Among 9 crystals of space group Pmm2 that contain platinum, a crystal with a minimum optical phonon frequency of 84 cm⁻¹, within 1 cm⁻¹, was sought. Candidates were calculated one after another with PET-OMat-S in UPET 0.3.1. The following table gives the volume per atom of the candidates, as found in earlier calculations.

| candidate | volume per atom (Å³) |
|---|---|
| NiPd2Pt | 14.359 |
| Mn3NiPdPt | 14.164 |
| Cu2AgPt | 14.505 |
| Ni6PdPt | 12.074 |
| Pt2SiGe | 17.267 |
| FeCoNi3Pt3 | 12.926 |
| CoCu5AgPt | 12.995 |
| Mn2Fe3Pt3 | 12.444 |
| Ta5NbPtIr | 17.373 |

In earlier results for crystals of space group Pmm2 that contain platinum, those with a larger volume per atom had mostly shown a lower minimum optical phonon frequency. The candidates were selected on this basis.

1. First, FeCoNi3Pt3 was calculated, giving 86 cm⁻¹.
2. The value lay above the target. CoCu5AgPt, with a larger volume per atom of 12.995 Å³, was calculated next and gave 88 cm⁻¹.
3. CoCu5AgPt did not follow the expected trend. Its result lay further from the target, showing that more than the volume per atom mattered, and the search continued from there. Since the value was above the target, the search moved to a larger volume per atom with Mn3NiPdPt, at 14.164 Å³, which gave 84 cm⁻¹.

The result matched the target of 84 cm⁻¹ within the tolerance, so this crystal was the one sought.